Which of 10 crystals of space group Cc has a formation energy of -0.57 eV/atom, within 0.09 eV/atom? Candidates are calculated one by one, using r2SCAN in VASP 6.6.1.

Previous calculations provide the volume per atom for each candidate, as follows.

```
candidate     volume per atom (Å³)
Al3BP4                        18.1
SnO2                          22.3
Cu2HgSiTe3Se                  27.0
SiO2                          15.1
Si5GeP8                       20.7
In3AsP2                       26.6
TiRuO3                        10.3
GeO2                          16.2
Al2GaSb3                      29.3
AlIn2P3                       23.8
```

Among crystals of space group Cc, a larger volume per atom has generally gone with a higher formation energy in earlier results, and the search is steered accordingly. First candidate: TiRuO3, giving a formation energy of -2.27 eV/atom. This is below the target, so a crystal with a larger volume per atom was chosen next: Si5GeP8, whose volume per atom is 20.7 Å³. It gives -0.01 eV/atom. From the last two results, a linear estimate puts the target at a volume per atom of roughly 18.1 Å³. Among those left, Al3BP4 is nearest with 18.1 Å³. It yielded -0.52 eV/atom. This crystal fits the target, and the search stops here.